Calculations with HSE06, done in Quantum ESPRESSO, are used to find the thickness of a film with (001) faces at which the minimum direct gap of SiO2 (rutile) comes to 4.358 eV, within a tolerance of 0.010 eV. The crystal structures had been relaxed with r2SCAN before these calculations. For reference, the available settings are 4, 6.7, 9.4 and 12.1 Å, and no others.

At 4 Å, the first calculation yields 4.154 eV.

Since the first run already used the outermost setting and fell short, only one side of the range is left to try. With 6.7 Å, the value comes out at 4.361 eV.

That is close enough to the target of 4.358 eV, and the search stops here.